## Finding a suitable mean nearest-neighbour distance among crystals of three elements

We have 10 crystals of three elements and want one with a mean nearest-neighbour distance of 2.95 Å, within 0.02 Å. The mean nearest-neighbour distance is calculated for one candidate at a time, with PET-OMat-S using UPET.

The mean atomic mass is already known for every candidate and is listed in the table below.

```
candidate          mean atomic mass (u)
Ni2PdPt (R-3m)                    104.7
GeSn3O8 (Immm)                     46.4
TiNbN2 (I4_1/amd)                  42.2
Co6RhRu (Pmm2)                     69.7
V2MnSi (Heusler)                   46.2
Mn3Fe2Pt (P-3m1)                   78.6
MgCoO2 (R-3m)                      28.8
Y2NiIr (Heusler)                  107.2
Mn2CoNi (Pmmm)                     56.9
Mn2NiSn (Ama2)                     71.8
```

In earlier results for crystals of three elements, the mean atomic mass and the mean nearest-neighbour distance have mostly risen together, so that a higher mean atomic mass usually means a larger mean nearest-neighbour distance. We follow this pattern when choosing the next candidate. First we calculate MgCoO2 and obtain 2.12 Å. Below the target: a higher mean atomic mass is needed, and Ni2PdPt, at 104.7 u, gives 2.63 Å. That is too low, so the next candidate should have a higher mean atomic mass: Y2NiIr, at 107.2 u. It gives 2.95 Å. Since the result lies within the tolerance of the target, this is the crystal we were searching for.